I want to find which of the 10 crystals that contain tantalum reaches a bulk modulus of 157 GPa, within 7 GPa. To answer this I calculate one candidate at a time with MACE-MPA-0 in MACE.

The candidates and their volumes per atom, taken from earlier calculations, are listed below.

| candidate | structure | volume per atom (Å³) |
|---|---|---|
| TaNbV2O8 | C2/m | 11.597 |
| TaAl12 | Im-3 | 16.835 |
| Ti2TaCN2 | P3m1 | 10.532 |
| TaVC | P3m1 | 12.592 |
| Ta2NbCN2 | Amm2 | 11.568 |
| ScTaO4 | C2/m | 14.041 |
| Ta5NbCN2 | P1 | 13.769 |
| ZrTaSi2 | Pm | 16.383 |
| HfTi2Ta2N5 | R3m | 10.502 |
| ScTaAlGa | Pmm2 | 17.279 |

Earlier results for crystals that contain tantalum show that those with a larger volume per atom mostly have a lower bulk modulus. This relation guides the choice among the candidates. The first calculation, for Ti2TaCN2, gives a bulk modulus of 277 GPa. Above the target, so next comes ScTaO4, whose volume per atom is larger at 14.041 Å³. It gives 159 GPa. That is within tolerance of the target, so this is the crystal the search was for.